Strain along [001] under uniaxial stress as a means of adjusting the mean nearest-neighbour distance of VGa3 (Pm-3n)

We sought the strain along [001] under uniaxial stress at which the mean nearest-neighbour distance of VGa3 (Pm-3n) reaches 2.6029 Å, within 0.0004 Å, using PET-OMat-S calculations in UPET. Only the settings -1.6, -0.8, 0, +0.8 and +1.6 % can be computed.

The starting point was 0 %, which gave 2.6020 Å. So far the result is too low. It is known that stretching a crystal usually moves its atoms apart. The search therefore moves to +1.6 %. There the value is 2.6045 Å. A linear estimate from the last two runs places the target near +0.58 %. We used the nearest available setting, +0.8 %, and obtained 2.6030 Å. This meets the tolerance. In total, the search required three runs.

The runs described in this section are listed below in the order of execution.

```
strain (%)  mean nearest-neighbour distance (Å)
0                                        2.6020
1.6                                      2.6045
0.8                                      2.6030
```